This search looks for the strain along [0001] under uniaxial stress that brings the maximum zone-centre phonon frequency without LO shift of Mg5ZnTe6 (P-31m) to 295.77 cm⁻¹. A deviation of up to 0.80 cm⁻¹ is accepted. All runs use r2SCAN in the unnamed code. The set of possible settings was limited to -2, -1, 0, +1 and +2 %.

The first run, at 0 %, gives 291.78 cm⁻¹. This is too low. One run does not show which direction to go, so a second run is made at -2 %. It gives 300.11 cm⁻¹. A straight line through the last two runs reaches the target at about -1.0 %. The nearest available setting is -1 %. It gives 295.86 cm⁻¹. The result is within the tolerance. No further runs are needed.